The task is to find the share of Te replaced by Ge at which CdTe (wurtzite) has a lattice parameter a of 4.540 Å. A result within 0.004 Å counts. We use SevenNet-l3i5+D3(BJ) in SevenNet. Keep in mind that we cannot pick any setting we like. Runs exist for 0, 5.56, 12.5 and 25 % and nothing else.

Our starting point is 0 %. There the value is 4.611 Å. We started at the extreme setting. The value was too high. So we can only move in one direction, and 5.56 % comes next. It gives 4.598 Å. Fit a straight line to the last two points. The target falls at roughly 30.4 %. So we run at 25 %, the nearest setting. We get 4.539 Å. That is within the tolerance, so the search ends.